We seek the share of S replaced by Te at which CaS (rock salt) attains a lattice parameter a of 6.21 Å to within 0.03 Å, determining it through SCAN calculations in VASP. Because runs can be performed only at 0, 25, 50, 75 and 100 %, the discussion that follows is confined to these settings.

A calculation at 50 % provides the starting value of 6.07 Å. This value is too low, and since a single run cannot show which direction to take, a second run is made at 75 %, giving 6.23 Å. As this result falls within the tolerance around the target of 6.21 Å, the search stopped at this point.